Which of 11 crystals that contain cadmium has a transverse speed of sound of 2.06 km/s, within 0.03 km/s? The transverse speed of sound is calculated with PET-OMat-S in UPET, one candidate at a time. The following table lists the mean nearest-neighbour distance of the candidates. All values come from earlier calculations.

| candidate | mean nearest-neighbour distance (Å) |
|---|---|
| ZnCdP4 (F222) | 2.3229 |
| CdSnSeO2 (P4/mmm) | 2.3284 |
| MgCdCo2O4 (Pm) | 2.0175 |
| CdSnS2 (Pmmm) | 2.7891 |
| MgCdSeS (Pmm2) | 2.5373 |
| Cd4SnSe5 (I4/mmm) | 2.8569 |
| CdSn3S4 (Pm-3m) | 2.8855 |
| Mg2Cd3TeS4 (I-4m2) | 2.5511 |
| MnZn3Cd2O6 (P3m1) | 2.0419 |
| CdRhGe3 (I4mm) | 2.6265 |
| CdCuAgSiTe4 (I-4) | 2.6441 |

Among crystals that contain cadmium, earlier results link a larger mean nearest-neighbour distance to a lower transverse speed of sound in most cases. This guides the search.

1. The search begins with CdSnS2, which gives a transverse speed of sound of 2.11 km/s.
2. The result is too high. We turn to a larger mean nearest-neighbour distance and choose Cd4SnSe5 (2.8569 Å). It yields 2.04 km/s.

This is the crystal that was looked for. The search took two runs.